For Si5Ge6Sn (Pm), the strain along [100] under uniaxial stress was sought at which the calculated volume per atom equals 22.19 Å³ within 0.02 Å³. All runs used r2SCAN in VASP 6.6.1. Only the settings -1.6, -0.8, 0, +0.8 and +1.6 % were accessible in the calculations.

The search begins at 0 %, where the result is 22.40 Å³. The value obtained so far is too high. Since stretching a crystal usually gives it more volume, the next run uses -0.8 %, which gives 22.29 Å³. From a straight line through the two most recent results, the target should be met at roughly -1.53 %. At -1.6 %, the nearest available setting, the result is 22.18 Å³. That is close enough to 22.19 Å³, and the search concludes after three runs.